The aim was to find which of 12 crystals of two elements has a mean nearest-neighbour distance of 1.7404 Å, within 0.0300 Å. Candidates were calculated one after another using PBEsol in SIESTA 5.4.2.

The table below gives the known mean atomic mass for each candidate.

```
candidate	structure	mean atomic mass (u)
KN3	I4/mcm	20
NiCu	C2/m	61
TiFe	CsCl type	52
CoGe	zinc blende	66
CoB	NiAs type	35
MoP2	C2/m	53
NaBi2	cubic Laves	147
InSi	I-4m2	71
HfRu	CsCl type	140
MgSe	wurtzite	52
TiAs	NiAs type	61
Si2Sn	I-4m2	58
```

In earlier results for crystals of two elements, crystals whose mean atomic mass is higher mostly have a larger mean nearest-neighbour distance. We rely on this trend when selecting candidates. NiCu was calculated first and gave a mean nearest-neighbour distance of 2.4377 Å. Since the value was above the target, we chose a crystal with a lower mean atomic mass. The choice was KN3, at 20 u, which gave 1.7506 Å. After two runs, KN3 gave 1.7506 Å, which meets the target of 1.7404 Å.